The search covers 12 films that contain rubidium, with the aim of finding an ionisation energy of 5.4 eV (tolerance 0.2 eV). Candidates were calculated one after another with r2SCAN in GPAW. The table below lists the band gap of each candidate as known from earlier calculations.

```
candidate	crystal structure	film	band gap (eV)
Rb2CO3(10-11)	P6_3/mcm	6.1 Å	2.99
CsRb2I3(001)	–	12 Å, Rb at the surface	4.33
RbAuI3(100)	C2/m	11.7 Å	0.89
RbBrO3(11-20)	R3m	6.1 Å	4.96
RbBr(110)	rock salt	7.4 Å	4.28
Rb2SiF6(110)	Fm-3m	11.9 Å	7.68
RbNaF2(110)	P4/mmm	5.3 Å	5.17
RbAsF6(11-20)	R-3	11.4 Å	6.50
RbKS3(100)	Cmc2_1	11.0 Å	1.73
Rb2PtC2(11-20)	P-3m1	11.0 Å	0.97
RbCl(001)	rock salt	10.0 Å	5.49
RbInTe2(101)	I4/mcm	5.6 Å	2.25
```

Within films that contain rubidium, earlier results link a larger band gap to a higher ionisation energy in most cases. The candidates were chosen on this basis.

The calculation for RbCl(001), taken first, yields 6.3 eV. To lower the result, a candidate with a smaller band gap was selected: CsRb2I3(001), with 4.33 eV. It gives 5.8 eV. From a straight line through the previous two results, the target corresponds to a band gap of about 3.40 eV. Rb2CO3(10-11), at 2.99 eV, is nearest among those left. Its result is 3.4 eV. Connecting the last two results by a straight line gives a band gap of about 4.11 eV for the target. The next candidate, RbBr(110) (4.28 eV), gives 5.6 eV. This crystal meets the criterion, and the search stops here.